# The minimum direct gap of crystals that contain hafnium and the search for a specified value

This search examines 8 crystals that contain hafnium for a minimum direct gap of 4.2 eV, with a tolerance of 0.1 eV. Each candidate is calculated individually with HSE06, using the unnamed code. The candidates and their mean nearest-neighbour distance, as known from earlier calculations, are given in the table below.

| candidate | mean nearest-neighbour distance (Å) |
|---|---|
| HfZnCu2Se4 (I-4) | 2.470 |
| HfCu2Se3 (C2/m) | 2.444 |
| Ba2HfSe2S2 (I4/mmm) | 2.756 |
| Mg2HfGeSe6 (R3) | 2.597 |
| Hf2CN4 (P-3m1) | 1.715 |
| HfTiO4 (I4_1md) | 1.961 |
| HfGeO4 (I4_1/a) | 1.828 |
| BaHf2PbO6 (Imm2) | 2.161 |

In earlier results for crystals that contain hafnium, the crystals with a larger mean nearest-neighbour distance mostly have a smaller minimum direct gap. The search makes use of this. The search begins with Mg2HfGeSe6, which gives 0.8 eV. This is too low, so a crystal with a smaller mean nearest-neighbour distance is taken next. The choice is HfTiO4, with a mean nearest-neighbour distance of 1.961 Å, and it gives 4.2 eV. This crystal therefore meets the target of 4.2 eV, and the search concludes after two runs.